The search covers 11 crystals that contain selenium and looks for an effective hole mass of 0.26 mₑ ± 0.02 mₑ. Each candidate gets its own vdW-DF-cx calculation in SIESTA. Earlier calculations supply the minimum direct gaps listed here for all candidates.

| candidate | structure | minimum direct gap (eV) |
|---|---|---|
| Sc2GaInSe6 | R3 | 1.06 |
| Mg2Cd3Te4Se | R3m | 0.71 |
| WSeS | P-6m2 | 1.05 |
| LaYAl2Se6 | R32 | 0.73 |
| Ge4TeSe3 | Pm | 0.67 |
| Sb4SeS5 | P2_1/m | 0.95 |
| In4TeSeS2 | Cm | 0.46 |
| Zn6Se5S | P3m1 | 1.41 |
| Ge2SeS | P2_1/m | 1.07 |
| Cd4TeSe3 | Cm | 0.47 |
| ZrSe2 | P4_2/nmc | 0.57 |

Earlier results for crystals that contain selenium show a trend: the minimum direct gaps and effective hole masses mostly rise together. This trend steers the choice of the next candidate.

We start with LaYAl2Se6. Its effective hole mass comes out as 0.30 mₑ. The value is too high. Next comes Ge4TeSe3, with a smaller minimum direct gap of 0.67 eV, and it gives 0.36 mₑ. Against the rule of thumb, Ge4TeSe3 lands further from the target. The minimum direct gap is clearly not the only factor. Since the value is too high, we choose ZrSe2, whose minimum direct gap is smaller at 0.57 eV. Its result is 0.28 mₑ. The result matches the target of 0.26 mₑ within the tolerance. This is the crystal the search looks for.